Which of 10 crystals of space group P2 has a minimum direct gap of 3.16 eV, within 0.20 eV? The candidates are calculated one by one with GLLB-SC in GPAW. Prior to these calculations, all structures were relaxed with PBE+D3(BJ). The known mean atomic masses of the candidates are listed in the table below.

| candidate | mean atomic mass (u) |
|---|---|
| Zn2AsBr | 71.40 |
| ZrHfBr8 | 90.89 |
| ZrTiCl8 | 42.27 |
| ZrHfF8 | 42.17 |
| ZrHfI8 | 128.49 |
| HfTiI8 | 124.16 |
| ZrHfI4Cl4 | 91.91 |
| ZrTiSn2S8 | 52.75 |
| ZrHfCl4F4 | 48.75 |
| ZrHfCl8 | 55.33 |

Within crystals of space group P2, earlier results show a smaller minimum direct gap mostly accompanying a higher mean atomic mass, which guides the selection.

The search begins with ZrHfF8, which gives 10.25 eV.

Since the value is too high, a candidate with a higher mean atomic mass follows, namely HfTiI8 with 124.16 u. The calculation gives 1.86 eV.

This is too low, so a crystal with a lower mean atomic mass is taken next: ZrHfI4Cl4, whose mean atomic mass is 91.91 u. It gives 3.27 eV.

This identifies the crystal sought, after three runs.